Finding the biaxial strain in the (0001) plane that gives SiO2 (P3_121) the band gap I want

Which biaxial strain in the (0001) plane brings the band gap of SiO2 (P3_121) to 5.637 eV, within 0.010 eV, can be answered with PBEsol calculations in VASP, and that is what was done here. We can run the calculation at -2.4, -1.2, 0, +1.2 and +2.4 % and at no other setting.

The search begins at +2.4 %, which gives 5.583 eV.
The first run used the setting at the very end of the range, and its result was too low, so the search continued with the settings on the only side left, beginning with +1.2 %. It gave 5.639 eV.
That meets the target within the tolerance, so we can stop here.